For 13 crystals that contain zirconium, the task is to find one whose volume per atom equals 19.98 Å³ within 0.40 Å³, by calculating the volume per atom of single candidates in VASP with PBE.

The mean atomic mass is known for all candidates, as shown in the table.

<table>
<tr><th>candidate</th><th>mean atomic mass (u)</th></tr>
<tr><td>ZrHfTi2O8 (Cmm2)</td><td>41.12</td></tr>
<tr><td>Zr3Ga2Co6 (Im-3m)</td><td>69.70</td></tr>
<tr><td>Zr2SbAs3S12 (Pm)</td><td>50.76</td></tr>
<tr><td>ZrTiCrN3 (Imm2)</td><td>38.85</td></tr>
<tr><td>Zr4HfTi3Si8 (Pm)</td><td>56.98</td></tr>
<tr><td>ZrAl (R-3m)</td><td>59.10</td></tr>
<tr><td>ZrNb2Mo3N6 (P3m1)</td><td>54.08</td></tr>
<tr><td>ZrTa2NbO8 (P-4m2)</td><td>56.17</td></tr>
<tr><td>Zr2CrRe2B6 (C2/c)</td><td>61.07</td></tr>
<tr><td>Y2ZrCdO6 (P2_1/c)</td><td>47.74</td></tr>
<tr><td>Zr3Mn (P4/mmm)</td><td>82.15</td></tr>
<tr><td>Zr2Co2SbAs (R3m)</td><td>82.83</td></tr>
<tr><td>Zr2HfGa (Heusler)</td><td>107.67</td></tr>
</table>

In earlier results for crystals that contain zirconium, the mean atomic mass and the volume per atom mostly rise together: a higher mean atomic mass goes with a larger volume per atom. This trend is used in selecting the next candidate. A first calculation for ZrTiCrN3 gave a volume per atom of 10.32 Å³. Being below the target, the result points to a higher mean atomic mass. For Zr3Ga2Co6 (mean atomic mass 69.70 u), the calculation gave 14.27 Å³. To bring the value up, the next pick had a higher mean atomic mass. It was Zr3Mn, whose mean atomic mass was 82.15 u, and the result was 19.59 Å³. This is within the tolerance of the target, so this crystal is the one sought, and the search was ended after three runs.